Among 13 crystals that contain lead, the task is to find a crystal whose band gap is 1.522 eV to within 0.090 eV. The band gap is calculated with PBEsol, in PySCF, candidate by candidate. Known values of mean atomic mass for all candidates are as follows.

| candidate | mean atomic mass (u) |
|---|---|
| BaSrHfPbO6 (Pmmm) | 70.66 |
| ZrTiPb2O6 (Amm2) | 64.95 |
| Si7PbC8 (P3m1) | 31.24 |
| ZrTiPb2O6 (P4mm) | 64.95 |
| La2Sn5Pb (Pmmm) | 134.82 |
| Cs2Pb2I3Cl3 (Pmmm) | 116.73 |
| Ba2HfPbO6 (P4/mmm) | 75.63 |
| TiSnPb2O6 (P4/mmm) | 67.70 |
| ZrTiPb2O6 (P4/mmm) | 64.95 |
| Si3Ge4Pb (P-4m2) | 72.75 |
| CdAu3Pb (P3m1) | 182.10 |
| GeSnPbC (R3m) | 102.64 |
| GeSn2Pb (P3m1) | 129.31 |

In crystals that contain lead, as earlier results show, a smaller band gap mostly accompanies a higher mean atomic mass. The search uses this as a guide.

Starting with La2Sn5Pb, the calculated band gap is 0.000 eV. That is too low. The next candidate has a lower mean atomic mass: BaSrHfPbO6 (70.66 u), which gives 1.692 eV. A linear estimate from the last two results places the target near a mean atomic mass of 77.11 u. The closest remaining candidate is Ba2HfPbO6, at 75.63 u, which gives 1.500 eV. This crystal is the one sought, and the search ends.